Adjustment of strain along [001] under uniaxial stress to reach a specified volume per atom for In6Bi2Sb3P (Cm)

The strain along [001] under uniaxial stress required for the volume per atom of In6Bi2Sb3P (Cm) to reach 34.72 Å³, within a tolerance of 0.02 Å³, is located by a series of PET-MAD-S 1.6 runs in UPET. Only the settings 0, +1, +2 and +3 % were accessible to the calculations.

At 0 %, a value of 34.30 Å³ is obtained. The value obtained so far was too low. Since stretching a crystal usually gives it more volume, the search was moved to +1 %, where 34.43 Å³ was obtained. From a straight line through the two most recent results, the target is expected at about +3.2 %. At +3 %, the nearest available setting, 34.72 Å³ is obtained. The tolerance is therefore satisfied, and the search was completed after three runs.